**Which strain along [111] under uniaxial stress gives AlAs (zinc blende) the wanted band gap**

At which strain along [111] under uniaxial stress does the band gap of AlAs (zinc blende) reach 1.48 eV, within 0.02 eV? We answer this with LDA calculations in PySCF. The crystal structures come from a prior relaxation with PBE. We can run calculations only at -3, -2, -1 and 0 %.

Starting at 0 %, the calculation gives 1.62 eV. The first run uses a setting at the end of the available range and gives a value that is too high. Only settings on one side remain, so the next run uses −1 %, which gives 1.54 eV. The last two runs, joined by a straight line, point to roughly −1.8 %. At −2 %, the nearest available setting, the result is 1.44 eV. Between −2 % and −1 % there is no further setting, and the target of 1.48 eV sits between their results. Neither is within the tolerance. The search reports −2 % as the closest, at 1.44 eV, and estimates by a straight line that the target lies near −1.6 %.